The net spin moment per atom of crystals of space group P4mm: finding a match to a target

Among 14 crystals of space group P4mm, one with a net spin moment per atom of 1.268 μB, within 0.060 μB, is sought. Candidates are calculated one at a time with WC in FLEUR MaX-R8.1. The structures were relaxed beforehand with PBEsol. The density of states near the Fermi level of the candidates, taken from earlier calculations, is listed below.

\begin{tabular}{lr}
\hline
candidate & DOS within 0.2 eV of the Fermi level (states/eV per atom) \\
\hline
MnCdFePb & 0.87 \\
Zn2Fe3Co3C2 & 0.72 \\
InFeCuMo & 0.80 \\
MnAlCdCu & 0.41 \\
Co2NiPt & 1.11 \\
CoNiCu3Pt & 1.03 \\
MnFeCoPd & 0.77 \\
AlCoCu2 & 0.50 \\
MnCdCoSi & 0.39 \\
CdFePtPb & 0.98 \\
MnFeCo3Ni3 & 1.23 \\
InCoCu2 & 0.70 \\
GaCoCu2 & 0.52 \\
CoCu2Sn & 0.60 \\
\hline
\end{tabular}

Earlier results for crystals of space group P4mm show that those with a higher density of states near the Fermi level mostly have a larger net spin moment per atom. This guides the choice. The first candidate is InCoCu2, with a net spin moment per atom of 0.141 μB. The value is too low, so MnFeCo3Ni3 is tried next for its higher density of states near the Fermi level of 1.23 states/eV per atom. It gives 1.257 μB. This is the crystal that was looked for, and the search ends.